# Search for a target minimum direct gap among crystals that contain magnesium

I look among 14 crystals that contain magnesium for one with a minimum direct gap of 1.0 eV, to within 0.1 eV. Each candidate is calculated in turn with WC in GPAW. Known mean atomic mass of each candidate:

```
candidate      structure  mean atomic mass (u)
SrMg2As2           P-3m1                 57.21
MgCd2S3             P3m1                 57.55
MgO            rock salt                 20.15
MgCl2             rutile                 31.74
MgTe         zinc blende                 75.95
NaMgSb            P4/nmm                 56.35
MgCd2Se3            P3m1                 81.01
Mg3CdS4             P3m1                 39.20
Ca2MgTe3           P-3m1                 81.21
MgCd2Te3            P3m1                105.32
Mg3Zn3Se2S4         P3m1                 46.27
KMgBi             P4/nmm                 90.79
Mg2SeS              R-3m                 39.91
MgH2              rutile                  8.77
```

Earlier results for crystals that contain magnesium show that those with a higher mean atomic mass mostly have a smaller minimum direct gap. I use this to choose the next candidate.

First candidate: MgTe. Its minimum direct gap comes out as 2.3 eV.

Since the value is too high, I pick MgCd2Te3, whose mean atomic mass is higher at 105.32 u. Result: 1.0 eV.

This is the crystal I was looking for, and the search ends after two runs.